Candidates are 11 crystals that contain chlorine. Want density at 6.8 g/cm³, within 0.1 g/cm³. rev-vdW-DF2 in Quantum ESPRESSO 7.5, one at a time.

Known mean atomic mass for each candidate:

| candidate | structure | mean atomic mass (u) |
|---|---|---|
| SnCl2 | fluorite | 63.20 |
| YCl | CsCl type | 62.18 |
| CdGePCl | P3m1 | 62.87 |
| AlAuAsCl | P3m1 | 83.58 |
| AsCl3 | P2_12_12_1 | 45.32 |
| CdSnPCl | P3m1 | 74.39 |
| WPCl | P-6m2 | 83.42 |
| CdPbPCl | P3m1 | 96.51 |
| TlAuAsCl | P3m1 | 127.93 |
| InTlGeI3Cl3 | R3m | 97.65 |
| GaCCl | P-3m1 | 39.06 |

Earlier results on crystals that contain chlorine: mean atomic mass and density mostly rise together. A higher mean atomic mass usually means a higher density. This guides which candidate to try.

Started with CdGePCl. Got 4.7 g/cm³.

This is below the target, so a crystal with a higher mean atomic mass is next: InTlGeI3Cl3, with 97.65 u. It gives 5.0 g/cm³.

Too low a result points to a higher mean atomic mass, and TlAuAsCl, at 127.93 u, is calculated next, yielding 6.8 g/cm³.

That matches the target of 6.8 g/cm³. This is the crystal we looked for.